We want the minimum direct gap of HfSnPb2O6 (P4/mmm) to come to 2.53 eV, within 0.01 eV, by changing the pressure. Calculations with PBE in VASP show when it does. Keep in mind that runs can be done at 0, 2.5, 5 and 10 GPa and nowhere in between.

The first run, at 0 GPa, gives 2.43 eV.

The first result, taken at an end of the range, was too low. That leaves settings on one side only, so we go on with 5 GPa, which yields 2.52 eV.

2.52 eV at 5 GPa meets the target. In total we needed two runs.